The aim was to find the strain along [010] under uniaxial stress at which the mean nearest-neighbour distance of RuAs2 (Pnnm) reached 2.4939 Å, within 0.0020 Å. Each run was a PBE calculation in CP2K 2026.2. Runs were possible only at -1.5, -0.75, 0, +0.75 and +1.5 %.

The first run, at +0.75 %, gave 2.4818 Å.

The last value was too low. The next setting, +1.5 %, was taken from the side indicated by the fact that stretching a crystal usually moves its atoms apart, and the run gave 2.4940 Å.

That value was close enough to 2.4939 Å, and the search stopped there, having taken two runs.

Between the runs, interpolation gave about +1.494 % as the setting for exactly 2.4939 Å.